Goal: a lattice parameter c of 11.182 Å for Sc2GeTe2Se2 (Imm2), within 0.020 Å, by varying the pressure. All runs use MACE-MPA-0 in MACE 0.3.16. Calculations can be run at 0, 1, 2, 3 and 4 GPa and at no other settings.

A first run at 0 GPa yields 11.532 Å.
With the value too high, the search moves toward 1 GPa because pressure usually shortens the lattice parameters. That run gives 11.422 Å.
Drawing a straight line through the last two runs puts the target at about 3.2 GPa. The run at 3 GPa, nearest to it, gives 11.256 Å.
From a straight line through the last two results, the target lies near 3.9 GPa. At 4 GPa, the closest available setting, the result is 11.190 Å.
The tolerance is met, which completes the search after four runs.